**Crystals that contain zirconium: selection of a candidate by density of states near the Fermi level**

The question addressed is which of 13 crystals that contain zirconium reaches a density of states near the Fermi level of 1.08 states/eV per atom, within 0.03 states/eV per atom. The density of states near the Fermi level is obtained candidate by candidate from PBEsol calculations in FLEUR. The geometries were taken from an earlier relaxation with LDA.

The mean atomic mass of each candidate is already known and is listed below.

| candidate | mean atomic mass (u) |
|---|---|
| ZrTa3Si4 (Pmm2) | 93.3 |
| Zr6FeTe2 (P-62m) | 95.4 |
| Zr6MnTe2 (P-62m) | 95.3 |
| ZrTiN2 (P4/mmm) | 41.8 |
| ZrNbSiGe (Pmm2) | 71.2 |
| ZrTiSiGe (Pmm2) | 60.0 |
| ZrS (P4/nmm) | 61.6 |
| ZrTiSiGe (Pm) | 60.0 |
| ZrAgIr4 (F-43m) | 161.3 |
| Zr2Au (I4/mmm) | 126.5 |
| ZrVSi2 (Pmn2_1) | 49.6 |
| Zr6VTe2 (P-62m) | 94.8 |
| ZrHfC2 (P4/mmm) | 73.4 |

In earlier results for crystals that contain zirconium, the crystals with a higher mean atomic mass mostly also have a higher density of states near the Fermi level. The search makes use of this.

Zr2Au is calculated first. Its density of states near the Fermi level is 0.52 states/eV per atom. As the result falls short of the target, the next candidate should have a higher mean atomic mass. ZrAgIr4, at 161.3 u, is chosen and yields 1.09 states/eV per atom. It is thus the crystal that was sought, and the search ends here.